Screening crystals that contain zirconium by formation energy

Among 13 crystals that contain zirconium, which one has a formation energy of -2.365 eV/atom, to within 0.100 eV/atom? Each candidate is calculated in turn with PBEsol, using VASP. Each candidate is listed below together with its mean atomic mass, which is known in advance.

```
candidate              mean atomic mass (u)
ZrTaSiGe (Pm)                         93.22
ZrGe2O6 (P-31m)                       36.94
Zr3VO8 (Pm-3m)                        37.72
Zr3Mn3Ir3Si2Ge (Imm2)                 95.33
Zr3Ta3C4 (P3m1)                       86.46
ZrSnPb2O6 (R3m)                       72.03
ZrVHg (I4mm)                         114.25
Ba3Zr2SnO9 (P4/mmm)                   57.14
ZrSi3O8 (Fmm2)                        25.29
ZrCoNiSi2 (I-4m2)                     53.00
Zr4CN (Cmmm)                          65.15
ZrTa2Nb2N5 (I4/mmm)                   70.90
ZrHf (CsCl type)                     134.86
```

To guide the choice, we rely on earlier results for crystals that contain zirconium: where the mean atomic mass is higher, the formation energy is mostly higher as well.

1. Our first candidate, ZrCoNiSi2, gives -0.874 eV/atom.
2. This is too high, so the next candidate should have a lower mean atomic mass: ZrSi3O8, with 25.29 u. It gives -2.951 eV/atom.
3. A linear estimate from the last two results suggests a mean atomic mass of about 33.11 u. Among those left, ZrGe2O6 is nearest, with 36.94 u. Its result is -2.355 eV/atom.

This is the crystal we were looking for, so the search stops here.